There are 12 crystals that contain titanium. We need one with a density of 8.1 g/cm³ within 0.2 g/cm³. Each candidate is run separately with r2SCAN in GPAW. The mean atomic mass of each candidate is already known:

```
candidate            mean atomic mass (u)
YTiAl2O6 (R3)                          29
TiPd (Pmma)                            77
Ti5S4 (I4/m)                           41
HfTiPb2O6 (Fm-3m)                      74
TiSi (Pnma)                            38
HfTiSi3Ge (C2)                         64
TiTaSi (P3_212)                        86
BaSr2Ti3O9 (P4/mmm)                    40
TiCu2Mo (P4mm)                         68
Sr2ZrTiO6 (P4/mmm)                     41
ZrTi3Se8 (C222)                        72
TiNb2NiCu6 (P4mm)                      67
```

Earlier results for crystals that contain titanium show that a higher mean atomic mass mostly goes with a higher density. This guides the choice.

We start with HfTiSi3Ge. Result: 6.8 g/cm³. Too low, so we look for a higher mean atomic mass. TiPd has 77 u. It gives 8.3 g/cm³. This is the crystal in question, and the search is done.